At which biaxial strain in the (001) plane does the density of Mg3Ru2 (P4_132) reach 5.634 g/cm³, within 0.005 g/cm³? We answer this with PET-OMAD-S calculations in UPET. We pick the answer from -1, -0.5, 0, +0.5 and +1 %, because those are the only settings we can run.

Starting at 0 %, we obtain 5.605 g/cm³. With the value too low, we turn to -0.5 %, because stretching a crystal usually lowers its density. This run gives 5.632 g/cm³. This meets the target of 5.634 g/cm³ within the tolerance, which ends the search after two runs.